## Finding the pressure at which GaB3As2N2 (Pmm2) has the desired mean nearest-neighbour distance

This search concerns GaB3As2N2 (Pmm2): which pressure brings its mean nearest-neighbour distance to 1.632 Å, within 0.001 Å? Each run is a calculation with rVV10 in VASP 6.6.1. The available settings are limited to 0, 2, 4 and 6 GPa, and no runs can be made at other values.

The initial run at 0 GPa gives a value of 1.646 Å. As pressure usually brings the atoms closer together, and the present result is too high, the setting 2 GPa lies on the appropriate side. Its run gives 1.641 Å. A straight line through the last two runs reaches the target at about 5.6 GPa. The nearest setting available is 6 GPa, which gives 1.632 Å. This is within the tolerance, and the search ends here.